Search for the pressure that gives SrAl2PbO6 (P4/mmm) a target volume per atom

At which pressure does SrAl2PbO6 (P4/mmm) have a volume per atom of 10.20 Å³? A deviation of up to 0.05 Å³ is accepted. The search uses PW91 calculations run in SIESTA 5.4.2. The set of accessible settings is limited to 0, 4, 8, 12 and 16 GPa.

At 0 GPa, the first run gives 11.22 Å³.

The last result was too high. It follows from physics that pressure lowers the volume per atom. The search accordingly proceeds to 8 GPa. The run gives 10.65 Å³.

A linear estimate from the last two runs gives about 14.3 GPa. The closest setting available is 16 GPa. The run there gives 10.23 Å³.

This value is within the tolerance around the target of 10.20 Å³. The search is complete after three runs.

The table that follows records each run of the procedure above in its order of execution.

| pressure (GPa) | volume per atom (Å³) |
|---|---|
| 0 | 11.22 |
| 8 | 10.65 |
| 16 | 10.23 |